## Search for a target formation energy among crystals that contain indium

Out of 10 crystals that contain indium, I wanted one whose formation energy came to -2.03 eV/atom within 0.08 eV/atom. I ran r2SCAN calculations in the unnamed plane-wave code, one candidate after another. The table below lists the mean nearest-neighbour distance of each candidate, taken from earlier calculations.

```
candidate	mean nearest-neighbour distance (Å)
In3Sb2P (Imm2)	2.6569
Ga3InN4 (P3m1)	1.9629
Ga2InBP4 (P3m1)	2.2453
Al4GaInAs2P4 (C2)	2.4055
InFe2Pb (Imm2)	2.7043
Ga2InN3 (Imm2)	1.9770
GaInAs2 (C2/m)	2.7119
Ti2InN (P6_3/mmc)	2.3146
Al2InB2N5 (R3m)	1.7147
NaInW2O8 (P2/c)	1.8923
```

Earlier results for crystals that contain indium showed that those with a larger mean nearest-neighbour distance mostly had a higher formation energy, so I used that to guide the choice. First I calculated GaInAs2. Its formation energy was -0.08 eV/atom. The result was above the target, so the next candidate needed a smaller mean nearest-neighbour distance. I chose NaInW2O8 (1.8923 Å), which gave -2.26 eV/atom. The last two points, on a straight line, pointed to a mean nearest-neighbour distance of about 1.9788 Å. Among the remaining crystals, Ga2InN3 with 1.9770 Å was closest. It gave -0.43 eV/atom. Joining the last two results with a straight line gave about 1.9029 Å for the mean nearest-neighbour distance needed. I picked Ga3InN4 (1.9629 Å), the nearest one left, and got -0.45 eV/atom. No untried candidate had a mean nearest-neighbour distance between 1.8923 Å and 1.9629 Å, which is where the results and the search rule placed the crystal we were after. I closed the search at that point. The closest value came from NaInW2O8, at -2.26 eV/atom.